Which of 8 crystals with the spinel structure that contain oxygen has a lattice parameter a of 8.73 Å, within 0.05 Å? The lattice parameter a is calculated with PBE+U in VASP, one candidate at a time. Below, each candidate is listed with its mean atomic mass, which is known beforehand.

| candidate | mean atomic mass (u) |
|---|---|
| BeCo2O4 | 27.3 |
| MnIn2O4 | 49.8 |
| VHg2O4 | 73.7 |
| MnAl2O4 | 24.7 |
| CoNi2O4 | 34.3 |
| GaFe2O4 | 35.1 |
| MnTl2O4 | 75.4 |
| MnGa2O4 | 36.9 |

For crystals with the spinel structure that contain oxygen, earlier results show that mean atomic mass and lattice parameter a mostly rise together: a higher mean atomic mass usually means a larger lattice parameter a. The choice follows from this.

First, MnTl2O4 is calculated. The result is 9.45 Å. To bring the value down, we pick a crystal whose mean atomic mass is lower: MnGa2O4, at 36.9 u. The result is 8.58 Å. Too low. A higher mean atomic mass should help, so the next candidate is MnIn2O4, with a mean atomic mass of 49.8 u. It gives 9.17 Å. To summarize the outcome: the wanted crystal should have a mean atomic mass between 36.9 u and 49.8 u, judging by the results and by the rule used throughout. None of the untried candidates lies there, so the search stops without a match. For reference, the closest value is 8.58 Å, found for MnGa2O4.